# Searching crystals that contain bromine for a chosen density

Which of 15 crystals that contain bromine has a density of 3.970 g/cm³, to within 0.090 g/cm³? We calculate the density for one candidate at a time, using rVV10 in the unnamed code.

Before we start, here is the mean atomic mass of each candidate, which is known in advance.

```
candidate               mean atomic mass (u)
In2BrN (P-6m2)                          80.9
Sn2AsBr (Amm2)                          98.1
CdGe2Br6 (P-3m1)                        81.9
CrBr2 (C2/m)                            70.6
GeSnI2Br2 (P2/m)                       100.8
BiBrO (Pnma)                           101.6
ZnPb2Br6 (I4/mmm)                      106.6
YSnPBr (R3m)                            79.6
SnAs2H22C16Br6F2 (P-1)                  20.4
Ge3I5Br (P3m1)                         103.6
MgGe2Br6 (P-3m1)                        72.1
TaBr3O (C2/m)                           87.3
CrSBr (Pmmn)                            54.7
CrBr3 (R-3)                             72.9
TiPBr (P-6m2)                           52.9
```

Earlier results for crystals that contain bromine show that those with a higher mean atomic mass mostly have a higher density. We use this to guide our choice. First, BiBrO: the calculation gives 7.454 g/cm³. The result is above the target, so the next candidate should have a lower mean atomic mass. We choose SnAs2H22C16Br6F2, with 20.4 u, and get 2.506 g/cm³. The last two results define a straight line that reaches the target at a mean atomic mass of about 44.4 u. TiPBr, with 52.9 u, is the closest of the remaining crystals, and it gives 3.741 g/cm³. A straight line through the last two results puts the target at a mean atomic mass of about 58.9 u. Of the crystals left, CrSBr comes nearest, with 54.7 u, and it gives 4.031 g/cm³. That falls within the tolerance, so the search among the crystals is complete.